The aim is to find, among 11 crystals that contain aluminium, a crystal whose transverse speed of sound is within 0.1 km/s of 5.0 km/s. Each candidate is calculated in turn with PBE in VASP. Earlier calculations give the following values of volume per atom for the candidates.

```
candidate,volume per atom (Å³)
AlGaIn2As2P2 (Pmm2),24.922
TaAl3 (I4/mmm),15.945
Y2ScAlN4 (R3m),12.357
Sc4AlN5 (C2/m),10.970
AlGa2AsP2 (P3m1),21.769
NbAlRu2 (P4/mmm),14.784
Al3GaSb4 (P-43m),30.195
AlGaO3 (R32),9.421
K2LiAlF6 (Fm-3m),12.685
Al6As3PN2 (P31m),17.913
GaAlN2 (Pmn2_1),11.192
```

The choice uses the trend found earlier for crystals that contain aluminium: a larger volume per atom mostly comes with a lower transverse speed of sound.

1. First, Al6As3PN2 is calculated, giving 3.8 km/s.
2. This is too low, so a crystal with a smaller volume per atom follows: Sc4AlN5 (10.970 Å³), which gives 6.0 km/s.
3. A straight line through the last two results puts the target at a volume per atom of about 14.126 Å³. Of those left, NbAlRu2 (14.784 Å³) comes nearest and gives 3.5 km/s.
4. A straight line through the last two points gives a volume per atom of about 12.496 Å³. We take Y2ScAlN4, whose volume per atom of 12.357 Å³ is nearest among those left, and obtain 4.4 km/s.
5. A linear estimate from the last two results places the target at a volume per atom of about 10.739 Å³. The closest remaining candidate is GaAlN2, at 11.192 Å³, which gives 4.9 km/s.

It is thus the crystal sought, identified after five runs.